The defect formation energy should be 3.697 eV, within 0.200 eV. Candidates: 10 zinc vacancies, calculated in turn with SevenNet-l3i5 in SevenNet.

The candidates and their outward shifts of the neighbours, as found in earlier calculations, are as follows.

```
candidate    crystal structure                                                                   defect  mean outward shift of neighbours (Å)
BaZnAsF                 P4/nmm                                             Zn vacancy, cell of 31 atoms                                 0.023
ZnCdTe2                    R3m                                             Zn vacancy, cell of 27 atoms                                -0.146
Zn2Cd3S5                    Cm                               Zn vacancy (site 2 of 2), cell of 29 atoms                                -0.032
ZnTe                     I-4m2    Zn vacancy, +1.6% biaxial strain in the (001) plane, cell of 31 atoms                                -0.247
Zn3Cd2Te2S3                R3m                               Zn vacancy (site 2 of 3), cell of 29 atoms                                 0.184
ZnO                zinc blende                                             Zn vacancy, cell of 31 atoms                                 0.203
Zn5Se2S3                    Cm                               Zn vacancy (site 5 of 5), cell of 29 atoms                                 0.006
MgZn2O3                   P3m1                               Zn vacancy (site 2 of 4), cell of 35 atoms                                 0.378
Zn2SeS                     R3m                      Zn vacancy (next to 3 S and 1 Se), cell of 27 atoms                                -0.040
ZnSiN2                    P3m1  Zn vacancy, −0.75% biaxial strain in the (0001) plane, cell of 35 atoms                                -0.049
```

Earlier results for zinc vacancies show that those with a larger outward shift of the neighbours mostly have a higher defect formation energy. This guides the choice of the next candidate.

The search starts at the Zn vacancy in Zn2SeS, which gives a defect formation energy of 3.299 eV. Below target. Next is the Zn vacancy in Zn5Se2S3, with a larger outward shift of the neighbours of 0.006 Å: 3.731 eV. This crystal matches the target within the tolerance, which ends the search after two runs.